Finding the pressure that gives C (diamond) a chosen lattice parameter a

At what pressure does the lattice parameter a of C (diamond) reach 3.532 Å, within 0.002 Å? Calculations with PBEsol in VASP 6.6.1 answer this. Only a limited set of settings is available. It consists of 0, 5, 10, 15 and 20 GPa.

First try: 0 GPa. This gives 3.557 Å. Here the result is too high. It is known that pressure usually shortens the lattice parameters. Following this, we try 5 GPa. It yields 3.544 Å. The linear estimate from the last two runs is 9.6 GPa. Nearest to that is 10 GPa, which gives 3.532 Å. Close enough. The target of 3.532 Å is reached, and the search ends after three runs.